**Target ionisation energy in films with (10-10) faces: candidate search**

The question is which of 10 films with (10-10) faces reaches an ionisation energy of 6.4 eV within 0.1 eV. Calculations with PW91 in VASP address one candidate at a time. All crystal structures come from a prior relaxation with PBEsol.

The table below lists the band gap of every candidate, taken from earlier calculations.

| candidate | crystal structure | film | band gap (eV) |
|---|---|---|---|
| ZnO(10-10) | wurtzite | 11.2 Å | 0.94 |
| Al2S3(10-10) | R-3c | 3.5 Å | 2.95 |
| Al6SbAs3P2(10-10) | P31m | 6.0 Å | 0.88 |
| Al2Ga3InSb6(10-10) | P31m | 19.7 Å | 0.61 |
| Si(10-10) | P6_3/mmc | 9.9 Å, H-capped | 0.82 |
| SiC(10-10) | P6_3mc | 10.7 Å, H-capped | 2.60 |
| NaS(10-10) | P-62m | 17.6 Å | 0.32 |
| LiGaS2(10-10) | P-3m1 | 12.2 Å | 1.45 |
| CdPb2SeS2(10-10) | P-3m1 | 7.1 Å | 1.11 |
| BeO(10-10) | wurtzite | 18.7 Å | 5.75 |

Earlier results for films with (10-10) faces show that those with a larger band gap mostly have a higher ionisation energy. This guides the choice of candidates. The search begins with NaS(10-10), which gives 3.7 eV. Below target. BeO(10-10), whose band gap is larger at 5.75 eV, gives 7.1 eV. A candidate with a smaller band gap should bring the value down. The next one is Al2S3(10-10), whose band gap is 2.95 eV, and it gives 6.3 eV. This crystal is the one sought. Search complete.